Calculations with PBEsol in Quantum ESPRESSO 7.5 were used to find the pressure at which the elastic constant C11 of ZrN (rock salt) came to 633.84 GPa, to within 5.00 GPa. Runs were available for 0, 2.5, 5 and 10 GPa, and only for these.

Starting at 0 GPa, the calculation returned 583.62 GPa.

With the first run at the end of the range and its value too low, only one direction was left to search. The run at 5 GPa followed and returned 632.78 GPa. The search ended here, since the result was within the tolerance.